Matching a wanted Young's modulus within a set of crystals of space group P4/mmm that contain nitrogen

Among 14 crystals of space group P4/mmm that contain nitrogen, one was sought whose Young's modulus came to 92.8 GPa, to within 10.0 GPa. The candidates were calculated one by one with PET-OMAD-S, using UPET 0.3.1. Previous calculations supplied the mean nearest-neighbour distance of all candidates, which are set out in the following table.

| candidate | mean nearest-neighbour distance (Å) |
|---|---|
| CaMg2AsN | 2.3396 |
| ScHfN2 | 2.2301 |
| ScGaN2 | 2.1794 |
| TiVCN | 2.0661 |
| SrCa2SbN | 2.6430 |
| ZrNbCN | 2.2365 |
| Sc2AlBN4 | 1.9425 |
| ZrSiN2 | 2.2191 |
| TiNbCN | 2.1702 |
| TiMoN2 | 2.1227 |
| ScTiN2 | 2.1573 |
| Sr2CaBiN | 2.7185 |
| LuInN2 | 2.3284 |
| HfNbCN | 2.2299 |

For crystals of space group P4/mmm that contain nitrogen, earlier work had found that the Young's modulus tended to be lower when the mean nearest-neighbour distance was larger. This served as a guide in choosing candidates.

1. The search began with ScTiN2, which gave 421.3 GPa.
2. The result exceeded the target, and a candidate with a larger mean nearest-neighbour distance was chosen, Sr2CaBiN at 2.7185 Å. This gave 93.0 GPa.

This crystal was therefore the one sought, and the search ended after two runs.